Goal: among 12 crystals of four elements, one with an effective hole mass of 2.824 mₑ, within 0.060 mₑ. Candidates run one by one with BLYP in SIESTA. Relaxation of the structures was done earlier, with r2SCAN. The table gives the band gap of each candidate, taken from earlier calculations.

```
candidate,band gap (eV)
Ti4PdPt3Sn4 (P-43m),0.8
BaCd2AsP (P4mm),0.4
YSc6InN8 (C2/m),0.5
BaHfSi3O9 (P-6c2),4.9
MgZn3CdSe5 (Imm2),1.4
ZrHf2TiO8 (R3m),2.0
AlGaAsP (Pmm2),1.7
SrAgSF (P4/nmm),1.4
ZrHf2GeO8 (R3m),2.2
SrCaCd4P4 (C2/m),0.9
ZrHfSi2O8 (Imm2),3.0
HfSi2PbO8 (Imm2),1.3
```

The choice is guided by earlier results for crystals of four elements: where the band gap is larger, the effective hole mass is mostly larger.

1. Beginning with Ti4PdPt3Sn4, the result is 0.806 mₑ.
2. The value lies below the target, and a candidate with a larger band gap is taken: ZrHfSi2O8 (3.0 eV), which gives 1.775 mₑ.
3. The result is too low, so BaHfSi3O9 follows, its band gap larger at 4.9 eV. Result 2.857 mₑ.

That meets the target. The search ends with this crystal after three runs.